Searching among crystals that contain gallium for a chosen elastic constant C33

An elastic constant C33 of 115 GPa, within 10 GPa, is the target. The 15 candidates are crystals that contain gallium, and each is calculated individually with PET-OMAD-S in UPET 0.3.1.

The candidates are listed below together with their formation energy. Each value is taken from earlier calculations.

```
candidate,formation energy (eV/atom)
BaAlGa (P-6m2),-0.33
Ga3In2As4N (R3m),-0.06
GaAgTeSe (P3m1),-0.14
YAl2Ga3N6 (P3m1),-0.95
Ga2CuSiN4 (P-6m2),-0.29
Ga7AsN6 (R3m),-0.43
CaZnGaPt (R3m),-0.62
AlGaIn2Sb4 (P3m1),-0.08
AlGa2P3 (I-4m2),-0.46
Ga2In4Sb3P3 (P3m1),-0.13
AlGaBi2 (P4/mmm),0.16
GaInSb2 (P-4m2),-0.09
YSc2GaN4 (I4/mmm),-1.45
Ga6As5P (P3m1),-0.32
Al2GaIn3As6 (P3m1),-0.27
```

The choice of candidates rests on earlier results for crystals that contain gallium. In these, the elastic constant C33 is mostly lower where the formation energy is higher.

The first candidate, YAl2Ga3N6, gives 324 GPa.

Since the result is too high, Ga2In4Sb3P3 is chosen next for its higher formation energy of -0.13 eV/atom. It yields 102 GPa.

A straight line through the last two points indicates a formation energy of about -0.18 eV/atom, and GaAgTeSe, whose formation energy of -0.14 eV/atom is the nearest among the rest, returns 104 GPa.

Since the result is too low, Al2GaIn3As6 is chosen next for its lower formation energy of -0.27 eV/atom. It yields 113 GPa.

The target was 115 GPa, and this result lies within the tolerance. This crystal is therefore the one that was sought.